Problem: find the share of Se replaced by P at which the film height of ZrSe2 (sheet) reaches 3.203 Å within 0.004 Å. The film height is calculated with PBEsol in GPAW. The set of permitted settings is restricted to 0, 4.17, 7.14 and 12.5 %.

Starting at 0 %, the result is 3.159 Å. An extreme setting was used first and gave a value below the target. The search is thus confined to the settings on the opposite side, of which 4.17 % is taken next. It yields 3.200 Å. The deviation from 3.203 Å is within the tolerance. The search is complete after two runs.